The question here is at which biaxial strain in the (001) plane the mean nearest-neighbour distance of Zn2Hg2Te3Se (Pm) reaches 2.6008 Å, within 0.0020 Å. I answered it with PET-OMAD-S calculations in UPET. I should say that runs are possible at -2, -1, 0, +1 and +2 % and at nothing in between.

The first run was at +2 %, with a result of 2.6317 Å. Up to now the value is too high. It is known that stretching a crystal usually moves its atoms apart. Following that, the search moves on to 0 %, where the result is 2.6144 Å.

Drawing a straight line through the last two results puts the target at roughly -1.6 %. The closest setting I could use was -2 %, and it gave 2.5950 Å. Going by a straight line through the last two points, the target should be reached near -1.4 %. The nearest available setting, -1 %, gave 2.6047 Å. The search ends without a setting that meets the tolerance. The target of 2.6008 Å falls between the results for -2 % and -1 %, which are neighbours among the available settings, yet neither is close enough. The nearer one is -1 %, with 2.6047 Å, and a straight line between the two results reaches the target at about -1.4 %.

The table below lists every run from the steps above, in the order they were done.

```
strain (%)  mean nearest-neighbour distance (Å)
2                                        2.6317
0                                        2.6144
-2                                       2.5950
-1                                       2.6047
```